### Finding the right biaxial strain in the (100) plane for a target density of TiCoNi2Ge4 (Pm)

The question here: at what biaxial strain in the (100) plane does the density of TiCoNi2Ge4 (Pm) reach 7.57 g/cm³, within 0.01 g/cm³? We answer it with PBEsol calculations in VASP 6.6.1. Calculations can be done at 0, +1, +2 and +3 % and at no other settings.

At 0 %, the first result is 7.61 g/cm³.

The current value is too high. From physics, stretching a crystal usually lowers its density, so the search moves on to +1 %. The result is 7.57 g/cm³.

That meets the target, so we stop after two runs.